At which pressure does the volume per atom of AlB3N4 (Imm2) reach 9.849 Å³ within 0.030 Å³? Determined by calculations with PET-OMAD-S+D3(BJ) in UPET. Calculations can be run at 0, 0.5, 1 and 2 GPa and at no other settings.

Run 1 at 0 GPa: 10.212 Å³. As pressure lowers the volume per atom, a value that is too high points to 1 GPa. That run gives 9.841 Å³.

That matches 9.849 Å³ within tolerance, and the search stops here, after two runs. Interpolation between runs puts exactly 9.849 Å³ at about 0.978 GPa.